### Band gap of BeO (wurtzite) as a function of biaxial strain in the (10-10) plane

At what biaxial strain in the (10-10) plane does the band gap of BeO (wurtzite) come to 7.333 eV, within 0.030 eV? Calculations with PBEsol in VASP 6.6.1 answer this. Results are available solely for 0, +0.8, +1.6 and +2.4 %.

At 0 % the result is 7.469 eV. Since the result at the extreme setting was already too high, the search continues on the one remaining side with +0.8 %, which gives 7.326 eV. The target of 7.333 eV is thus met within the tolerance. Interpolation between the runs places the exact value of 7.333 eV at about +0.761 %.